**Finding the thickness of a hydrogen-capped film with (110) faces that gives Si (diamond) its target ionisation energy**

This part of the work searches over thickness of a hydrogen-capped film with (110) faces for Si (diamond) until its ionisation energy matches 4.72 eV to within 0.02 eV, using revTPSS calculations in VASP. Before these calculations, we relaxed all structures with PBEsol. The available settings are 3.8, 7.7, 11.5 and 15.4 Å, and nothing in between can be run.

Starting from 3.8 Å, we get 5.19 eV. A value that is too high from the very end of the range narrows things down to one side. Our next run therefore used 7.7 Å, and it returned 4.84 eV. That step went the right way but not far enough, so we moved on to 15.4 Å. It gives 4.72 eV. With that inside the tolerance, we can stop. The search used three runs altogether.

For reference, the full set of runs follows in the order they were carried out.

| thickness (Å) | ionisation energy (eV) |
|---|---|
| 3.8 | 5.19 |
| 7.7 | 4.84 |
| 15.4 | 4.72 |